### Finding the biaxial strain in the (001) plane at which La3Si2N3O4 (Immm) reaches a given band gap

The task is to find the biaxial strain in the (001) plane for which the band gap of La3Si2N3O4 (Immm) equals 1.020 eV, allowing 0.010 eV. Runs are done with PBE in Quantum ESPRESSO 7.5. Only 0, +0.75, +1.5 and +2.25 % can be run, and nothing else is available.

The first calculation, at +1.5 %, comes out at 1.246 eV. The value is too high, but a single run gives no direction. Tried +2.25 % next and got 1.256 eV.

Since the last step went away from the target, the next run is at 0 %, on the other side. It gives 1.017 eV. That meets the target of 1.020 eV within tolerance. No further runs needed. By interpolation between the runs, the setting for exactly 1.020 eV is about +0.020 %.